Finding a crystal with a set mean nearest-neighbour distance among crystals that contain molybdenum

The task is to find, among 12 crystals that contain molybdenum, a crystal whose mean nearest-neighbour distance is 1.792 Å to within 0.040 Å. Each candidate is calculated separately using the unnamed code with r2SCAN+rVV10.

The following table lists the known mean atomic mass for each candidate.

<table>
<tr><th>candidate</th><th>mean atomic mass (u)</th></tr>
<tr><td>Mo2N (P-31m)</td><td>68.6</td></tr>
<tr><td>WMoTe2S2 (P-6m2)</td><td>99.9</td></tr>
<tr><td>WMoO6 (P4/n)</td><td>47.0</td></tr>
<tr><td>NbMoTe4 (P-6m2)</td><td>116.5</td></tr>
<tr><td>In8MoSe6S (P3m1)</td><td>95.0</td></tr>
<tr><td>MoTeS (R3m)</td><td>85.2</td></tr>
<tr><td>Hf3MoS8 (P-3m1)</td><td>74.0</td></tr>
<tr><td>Mo2TeSeS2 (P3m1)</td><td>77.1</td></tr>
<tr><td>Mo2Te3S (Cm)</td><td>101.1</td></tr>
<tr><td>AlFe2Mo (Heusler)</td><td>58.7</td></tr>
<tr><td>CrMo3O12 (Pm)</td><td>33.2</td></tr>
<tr><td>Pt4Mo (I4/m)</td><td>175.3</td></tr>
</table>

I used a trend from earlier results for crystals that contain molybdenum. Those with a higher mean atomic mass mostly also have a larger mean nearest-neighbour distance.

Starting with AlFe2Mo, I get 2.511 Å for the mean nearest-neighbour distance. Above target, so the next candidate is CrMo3O12, with a lower mean atomic mass of 33.2 u. It gives 1.724 Å. Drawing a straight line through the two latest results suggests a mean atomic mass of roughly 35.4 u. The closest remaining crystal is WMoO6, at 47.0 u, which yields 1.805 Å. This crystal meets the target of 1.792 Å, and I stopped the search here.